**Locating a required electron affinity among films that contain sulfur**

This search aims to identify, among 11 films that contain sulfur, one whose electron affinity equals 4.551 eV within 0.060 eV. The electron affinity of each candidate is computed individually with rev-vdW-DF2 in CP2K 2026.2. Structural relaxation had been performed separately, with PBEsol, before the values reported here were computed.

Earlier calculations provide the band gap for every candidate. These values are given in the following table.

| candidate | crystal structure | film | band gap (eV) |
|---|---|---|---|
| PdSeS(010) | Pca2_1 | 5.9 Å | 0.8 |
| Cd5TeSe2S2(100) | Imm2 | 8.6 Å | 1.5 |
| ZnCd2SeS2(100) | I-4m2 | 8.1 Å | 1.5 |
| Zn3CdHgS5(11-20) | R3m | 7.8 Å | 1.7 |
| Pb3SeS2(11-20) | P-3m1 | 4.2 Å | 1.6 |
| GeS2(110) | I-42d | 9.8 Å | 1.9 |
| Zn3Hg2S5(11-20) | R3m | 5.9 Å | 1.8 |
| Ga2SeS2(010) | Cc | 13.1 Å | 1.3 |
| CsCSN(100) | Pnma | 11.9 Å | 3.8 |
| TaInSe2S2(001) | P2_1/c | 12.7 Å | 0.3 |
| GaInS2(100) | Pmn2_1 | 7.5 Å | 1.3 |

Among films that contain sulfur, earlier results indicate that a larger band gap mostly goes with a smaller electron affinity. The search uses this as a guide.

1. The first crystal taken up is Zn3Hg2S5(11-20), and its electron affinity is found to be 4.330 eV.
2. This is below the target, so a crystal with a smaller band gap is taken next. The choice is Pb3SeS2(11-20), whose band gap is 1.6 eV, and it gives 3.183 eV.
3. The result for Pb3SeS2(11-20) departs from the expected trend and lies further from the target. This indicates that the band gap alone does not govern the outcome. The search proceeds nonetheless. To bring the result up, a candidate with a smaller band gap is needed. The next calculation is for TaInSe2S2(001), with a band gap of 0.3 eV, and gives 5.660 eV.
4. A linear estimate through the last two points indicates a band gap of about 0.9 eV for the target. The remaining candidate nearest to this is PdSeS(010), at 0.8 eV, which gives 4.543 eV.

This satisfies the tolerance, so the crystal is the one sought. The search required four runs in total.